The question is at which pressure the density of ReMoS4 (R3m) reaches 6.53 g/cm³, within 0.03 g/cm³. We answer it with r2SCAN+D3(BJ) calculations in VASP. The available runs are at 0, 1.5, 3 and 6 GPa only.

The first calculation is at 0 GPa, and it gives 6.31 g/cm³.

We are too low at the moment. We know that pressure raises the density. That points to 3 GPa, which gives 6.71 g/cm³.

A linear estimate through the last two runs points to about 1.7 GPa. We run the nearest setting, 1.5 GPa, and obtain 6.52 g/cm³.

That meets the target: 1.5 GPa, with 6.52 g/cm³, after three runs.